## Matching a prescribed minimum direct gap within a set of crystals that contain oxygen

To find which of 11 crystals that contain oxygen reaches a minimum direct gap of 4.56 eV within 0.10 eV, the candidates are calculated one by one with HSE06+D3(BJ) in the unnamed plane-wave code. Before these calculations, all structures were relaxed with r2SCAN.

The mean atomic mass is already known for every candidate and is listed below.

| candidate | structure | mean atomic mass (u) |
|---|---|---|
| LaSO | Cmce | 62.3 |
| K3VO4 | I-42m | 29.0 |
| Ta2O5 | Pmmn | 63.1 |
| VCu3O4 | I-42m | 38.2 |
| Na3VO4 | I-42m | 23.0 |
| Ba2ZrTiO6 | P4/mmm | 51.0 |
| KScHf2O6 | Amm2 | 53.7 |
| KScZr2O6 | Amm2 | 36.2 |
| Mg4HfTiO8 | C2/m | 32.3 |
| KScTi2O6 | Amm2 | 27.6 |
| VAg3O4 | I-42m | 54.8 |

The choice of the next candidate draws on earlier results for crystals that contain oxygen: there, a higher mean atomic mass mostly accompanies a smaller minimum direct gap.

A first calculation for Na3VO4 yields 5.76 eV. To bring the value down, the next candidate is KScZr2O6, whose mean atomic mass is higher at 36.2 u. The result is 5.57 eV. With the value too high, KScHf2O6 follows, having a higher mean atomic mass of 53.7 u. It gives 5.56 eV. Next comes Ta2O5, chosen for its higher mean atomic mass of 63.1 u because the last result was too high, and it yields 4.52 eV. This crystal is therefore the one that was sought.